### Determination of the biaxial strain in the (0001) plane at which GaInO3 (P6_3/mmc) attains a target effective hole mass

It was to be determined at which biaxial strain in the (0001) plane the effective hole mass of GaInO3 (P6_3/mmc) comes to 1.634 mₑ within 0.010 mₑ. Calculations were performed with the unnamed code at the r2SCAN level. For this search, computations are limited to the settings -1.6, -0.8, 0, +0.8 and +1.6 %.

The first run, at 0 %, gave 1.599 mₑ. With the value below the target and only one run available, a second point was required. At −1.6 %, 1.774 mₑ was obtained. Since the target is bracketed by the runs at −1.6 % and 0 %, −0.8 % was chosen as an intermediate setting. It yielded 1.633 mₑ. This lies within the tolerance, and the search is ended. By interpolation between the runs, exactly 1.634 mₑ would be reached at about −0.806 %.